The search covers 11 sheets that contain germanium. Goal: an ionisation energy of 7.809 eV, within 0.090 eV. Each candidate is run separately with HSE06@PBE in GPAW. These calculations used structures already relaxed with r2SCAN.

Candidates and their band gap, from earlier calculations:

\begin{tabular}{lr}
\hline
candidate & band gap (eV) \\
\hline
CdGeBr6 & 2.62 \\
GeP & 2.36 \\
GeBiSbSe4 & 1.04 \\
ZnGeBr6 & 2.63 \\
GeBiSbS4 & 1.06 \\
GeS & 2.46 \\
MgGeBr6 & 2.73 \\
HgGeBr6 & 2.49 \\
GeBiSbTe4 & 1.21 \\
GeAsSe & 2.69 \\
GeAs & 2.13 \\
\hline
\end{tabular}

For sheets that contain germanium, a larger band gap has mostly come with a higher ionisation energy in earlier results, and the choice uses this.

1. Starting with MgGeBr6 gives 7.937 eV.
2. Too high. A crystal with a smaller band gap comes next: ZnGeBr6, at 2.63 eV. It gives 7.773 eV.

This is the crystal that was looked for.